Target volume per atom among crystals of space group Cmm2

The aim was to find which of 10 crystals of space group Cmm2 had a volume per atom of 13.195 Å³, within 0.300 Å³. The volume per atom was calculated for one candidate at a time with optB88-vdW in CP2K 2026.2.

The candidates, with their mean atomic mass as already known:

\begin{tabular}{lr}
\hline
candidate & mean atomic mass (u) \\
\hline
Ta2ReW3 & 183.27 \\
Ta2W3Mo & 168.23 \\
SiGe2Sn3C2 & 69.19 \\
InBN2 & 38.41 \\
ScBN2 & 20.95 \\
Ta2MoO8 & 53.26 \\
Al2Ga2Sb3P & 73.71 \\
B2AsN & 27.64 \\
B2PN & 16.65 \\
Ta2NbW3 & 167.72 \\
\hline
\end{tabular}

For crystals of space group Cmm2, a higher mean atomic mass had mostly gone with a larger volume per atom in earlier results, and this was used to decide which candidate to try. Ta2MoO8 came first and gave a volume per atom of 13.925 Å³. Being too high, the result pointed to a lower mean atomic mass. InBN2 (38.41 u) was calculated next and gave 14.452 Å³. Against the rule of thumb, InBN2 took the result further from the target. The mean atomic mass was clearly not the only factor, and the search continued. Being too high, the result pointed to a lower mean atomic mass. ScBN2 (20.95 u) was calculated next and gave 13.331 Å³. The crystal sought had been found, after three runs.